At which share of In replaced by Zn does the lattice parameter c of MgIn (Amm2) reach 5.54 Å, within 0.02 Å? Calculations with PBE in VASP 6.6.1 answer this. The calculations are limited to 0, 33.3, 50, 83.3 and 100 %.

First result: 5.57 Å, at 50 %. Since the value is too high and one run leaves the direction open, we test 0 % and get 5.90 Å. That moved away from the target. Going the other way, to 83.3 %, gives 5.53 Å. This lies close enough to the target of 5.54 Å, and the search is complete after three runs. Exactly 5.54 Å would follow at roughly 75.0 %, interpolated between runs.

In order of execution, the runs were as follows.

```
share replaced (%)  c (Å)
50                   5.57
0                    5.90
83.3                 5.53
```